# Search among crystals that contain potassium for a target band gap

Which of 8 crystals that contain potassium has a band gap of 1.41 eV, within 0.06 eV? Candidates are run in turn with PW91 in VASP. Structures used here come from an earlier relaxation with PBE. The known mean atomic mass of each candidate is listed below.

| candidate | structure | mean atomic mass (u) |
|---|---|---|
| K2SnBr6 | P2_1/c | 75.15 |
| K2InCoF6 | Fm-3m | 36.59 |
| K2SnBr6 | P4/mnc | 75.15 |
| KInSe2 | I-42d | 77.97 |
| KRe2S6 | Fd-3m | 67.10 |
| K2CoAgF6 | Fm-3m | 35.90 |
| KNbCu2Se4 | Ama2 | 71.87 |
| KMo2S6 | Fd-3m | 47.04 |

Guiding rule, from earlier results for crystals that contain potassium: the mean atomic mass and the band gap mostly rise together, so a higher mean atomic mass points to a larger band gap.

Starting with K2SnBr6 (P4/mnc), the calculated band gap is 1.56 eV. Since the result is above target, KRe2S6 is chosen for its lower mean atomic mass of 67.10 u. It gives 0.00 eV. The value falls short of the target. Next is KNbCu2Se4, which has a higher mean atomic mass (71.87 u). Result: 1.44 eV. This is the crystal that was looked for, and the search ends.